### Dependence of the density of Mg2Cu3Au (R-3m) on biaxial strain in the (0001) plane

This section determines the biaxial strain in the (0001) plane at which the density of Mg2Cu3Au (R-3m) reaches 7.371 g/cm³, within 0.009 g/cm³, using EAM calculations in LAMMPS. Calculations are available only at the settings -0.75, 0, +0.75 and +1.5 %.

The first run, at 0 %, gives 7.492 g/cm³.

Physical reasoning fixes the next step. The present value is too high, and stretching a crystal usually lowers its density, so the search continues with +0.75 %, giving 7.432 g/cm³.

Following a straight line through the two latest results leads to about +1.51 %. The nearest setting, +1.5 %, produces 7.373 g/cm³.

The target of 7.371 g/cm³ is thereby met within the tolerance, and the search ends after three runs.